At which biaxial strain in the (110) plane does the band gap of Pb5Te2SeS2 (I4mm) reach 0.504 eV, within 0.005 eV? Calculations with PBEsol in VASP are used to find out. For this, the options are 0, +0.8, +1.6 and +2.4 %, with nothing outside that list.

First up is 0 %, giving 0.453 eV.

Run one used an extreme setting, and its value was too low. That leaves settings on one side only, and +0.8 % comes next, giving 0.501 eV.

Close enough to 0.504 eV, so no further runs are needed.